### Which value of the share of Sb replaced by As gives Al4BSb5 (Imm2) the wanted lattice parameter c

We sought the share of Sb replaced by As at which the lattice parameter c of Al4BSb5 (Imm2) reaches 5.92 Å, within 0.02 Å. The lattice parameter c was calculated with SevenNet-0 in SevenNet. Only 0, 40, 60, 80 and 100 % are available as settings for the runs.

The run at 80 % gives 5.70 Å. The value falls short of the target. A second run at 40 % gives 5.93 Å.

This meets the target within the tolerance. The search required two runs. An interpolation between the runs places exactly 5.92 Å at about 41.7 %.